The search is for a crystal among 11 crystals of space group Fmm2 whose mean nearest-neighbour distance is 1.9973 Å within 0.0200 Å. Calculations with PBEsol in GPAW are done for one candidate at a time.

Values of mean atomic mass are known in advance for all candidates and are shown below.

<table>
<tr><th>candidate</th><th>mean atomic mass (u)</th></tr>
<tr><td>FeCu2SnS4</td><td>54</td></tr>
<tr><td>Ti2V2SiGe3</td><td>55</td></tr>
<tr><td>Cs4Si3S3</td><td>71</td></tr>
<tr><td>Si3Ge2C3</td><td>33</td></tr>
<tr><td>Si3Sn</td><td>51</td></tr>
<tr><td>Al3CoCu2</td><td>44</td></tr>
<tr><td>Co2Sn3Pb</td><td>114</td></tr>
<tr><td>Tl2OsBr3Cl3</td><td>105</td></tr>
<tr><td>Ga2Au2Te3Se</td><td>124</td></tr>
<tr><td>TaNbP2</td><td>84</td></tr>
<tr><td>CsRbPt3S4</td><td>104</td></tr>
</table>

Previous results on crystals of space group Fmm2 were used as a guide. For these, a higher mean atomic mass has mostly been accompanied by a larger mean nearest-neighbour distance.

For Si3Sn, taken as the first candidate, 2.4159 Å is obtained.

As the result is above the target, Si3Ge2C3 was chosen next for its lower mean atomic mass (33 u). This gives 1.9884 Å.

A value of 1.9884 Å is found for Si3Ge2C3, which meets the target. Two runs were made.